# Screening crystals of two elements by volume per atom

The question is which of 13 crystals of two elements has a volume per atom of 23.3 Å³, to within 1.0 Å³. The volume per atom is calculated for one candidate at a time with VASP 6.6.1 at the revPBE+D4 level. For each candidate, the mean atomic mass is available beforehand, as shown below.

```json
[
  {"candidate": "SrO", "structure": "rock salt", "mean atomic mass (u)": 51.8},
  {"candidate": "MoS2", "structure": "R3m", "mean atomic mass (u)": 53.4},
  {"candidate": "SiO", "structure": "CsCl type", "mean atomic mass (u)": 22.0},
  {"candidate": "InAs", "structure": "rock salt", "mean atomic mass (u)": 94.9},
  {"candidate": "AlFe", "structure": "CsCl type", "mean atomic mass (u)": 41.4},
  {"candidate": "La2O3", "structure": "P6/mmm", "mean atomic mass (u)": 65.2},
  {"candidate": "BN", "structure": "wurtzite", "mean atomic mass (u)": 12.4},
  {"candidate": "TaN", "structure": "rock salt", "mean atomic mass (u)": 97.5},
  {"candidate": "GaN", "structure": "zinc blende", "mean atomic mass (u)": 41.9},
  {"candidate": "HfO2", "structure": "Pnma", "mean atomic mass (u)": 70.2},
  {"candidate": "PbTe", "structure": "rock salt", "mean atomic mass (u)": 167.4},
  {"candidate": "NiSi2", "structure": "fluorite", "mean atomic mass (u)": 38.3},
  {"candidate": "HgTe", "structure": "zinc blende", "mean atomic mass (u)": 164.1}
]
```

In earlier results for crystals of two elements, the mean atomic masses and volumes per atom have mostly risen together, a higher mean atomic mass usually meaning a larger volume per atom. The selection follows this pattern.

1. For HgTe, the first crystal calculated, the volume per atom is 35.0 Å³.
2. As the result exceeds the target, the next candidate should have a lower mean atomic mass. InAs, with 94.9 u, yields 22.7 Å³.

This crystal therefore meets the requirement, and the search is complete.